At which thickness of a film with (010) faces does the mean nearest-neighbour distance of TaW (Cmmm) reach 2.7491 Å within 0.0050 Å? Determined by calculations with PBE in VASP. Only the settings 4.6, 9.2, 13.8 and 18.5 Å are available for runs.

At 18.5 Å the value is 2.7734 Å.

The first run used the extreme setting, and its value was too high, so only settings on one side remain. Next is 9.2 Å, giving 2.7475 Å. That matches 2.7491 Å within tolerance, and the search stops here, after two runs.